# Selection of a crystal with a required density of states near the Fermi level from crystals of space group R-3m that contain oxygen

The aim is to identify, among 10 crystals of space group R-3m that contain oxygen, one whose density of states near the Fermi level equals 0.50 states/eV per atom within 0.03 states/eV per atom. Each candidate is calculated separately in FLEUR using PBE. The mean atomic mass of each candidate is already known and is listed below.

```
candidate,mean atomic mass (u)
Mn3Fe2O5,35.6
NiAg2O2,61.3
Co2Ni3O5,37.4
CoNiO2,37.4
Mn3Co2O5,36.3
Ag2PtO2,88.6
Nb2CO,53.5
Nb2BO,53.2
Mn2Ni3O5,36.6
Mn3Cu2O5,37.2
```

For crystals of space group R-3m that contain oxygen, previous results show a tendency for the density of states near the Fermi level to be lower where the mean atomic mass is higher. This is used to guide the search.

Calculated first, Mn2Ni3O5 gives a density of states near the Fermi level of 0.59 states/eV per atom. Too high, so Co2Ni3O5 is tried next, with a higher mean atomic mass of 37.4 u. Its result is 1.01 states/eV per atom. The result for Co2Ni3O5 moved away from the target, contrary to the rule of thumb, which shows that the mean atomic mass alone does not decide the outcome. The search continues. With the value too high, NiAg2O2 is chosen next for its higher mean atomic mass of 61.3 u. The calculation returns 0.51 states/eV per atom. With this result inside the tolerance, the crystal sought has been found after three runs.